For CuI (wurtzite), the thickness of a film with (10-10) faces giving an electron affinity of 3.153 eV within 0.020 eV is located with PBEsol calculations in Quantum ESPRESSO. The settings available for runs are limited to 3.6, 7.3, 10.9 and 14.5 Å.

Starting at 14.5 Å, the result is 3.228 eV. A result above the target was obtained at the very first setting, which lay at one end of the range. Only one direction was therefore left open, and 7.3 Å was run next, giving 3.077 eV. As the target is bracketed by 7.3 Å and 14.5 Å, the intermediate setting 10.9 Å is taken. It gives 3.152 eV. Since the target is reached within the tolerance, the search is complete.